Goal: among 9 crystals of 5 elements, find one with a density of 3.81 g/cm³ within 0.10 g/cm³. Each candidate is calculated in turn with SCAN using GPAW.

For guidance, the known mean atomic mass of each candidate appears in the following table.

<table>
<tr><th>candidate</th><th>mean atomic mass (u)</th></tr>
<tr><td>HfSiGePbO8 (P-1)</td><td>51.2</td></tr>
<tr><td>CsKGeH6O6 (R3)</td><td>23.1</td></tr>
<tr><td>Be2SiGeAs2P2 (P1)</td><td>41.3</td></tr>
<tr><td>AlCdCuHgSe4 (I-4)</td><td>89.9</td></tr>
<tr><td>CsRbCaZnBr6 (F-43m)</td><td>80.3</td></tr>
<tr><td>Mg5Zn3TeSeS6 (Cm)</td><td>44.8</td></tr>
<tr><td>CsKPbH6O6 (R3)</td><td>32.1</td></tr>
<tr><td>CsKSnH6O6 (R3)</td><td>26.2</td></tr>
<tr><td>CsKHfH6O6 (R3)</td><td>30.2</td></tr>
</table>

The choice is guided by earlier results for crystals of 5 elements: where the mean atomic mass is higher, the density is mostly higher too. With CsKPbH6O6 as the starting point, the result is 4.45 g/cm³. Too high. Turning to a lower mean atomic mass, the next candidate is CsKSnH6O6 (26.2 u), which gives 3.74 g/cm³. This is the crystal that was looked for. It meets 3.81 g/cm³, and the search needed two runs.